Search for the biaxial strain in the (0001) plane that gives InN (wurtzite) the wanted maximum zone-centre phonon frequency without LO shift

For InN (wurtzite), the biaxial strain in the (0001) plane was sought at which the calculated maximum zone-centre phonon frequency without LO shift equals 548.7 cm⁻¹ within 2.0 cm⁻¹. All runs used PBEsol in GPAW 26.7.0. At 0, +1, +2 and +3 %, and at no other setting, runs could be performed.

Starting at 0 %, the calculation yields 565.6 cm⁻¹. At the outermost setting the value already exceeded the target, which leaves settings on one side only. Of these, +1 % is run next, with a result of 555.1 cm⁻¹.

A linear estimate from the last two points puts the target near +1.6 %, so the next run is at +2 %, the closest available setting. It yields 545.0 cm⁻¹. The settings +1 % and +2 % are neighbours among those available, and the target of 548.7 cm⁻¹ lies between their results. Neither result is within the tolerance, however. The closer of the two is +2 %, with 545.0 cm⁻¹, and a straight line between the two results reaches 548.7 cm⁻¹ at about +1.6 %.

All runs described above are listed below in the order in which they were made.

```
strain (%)	max. phonon at Γ, no LO shift (cm⁻¹)
0	565.6
1	555.1
2	545.0
```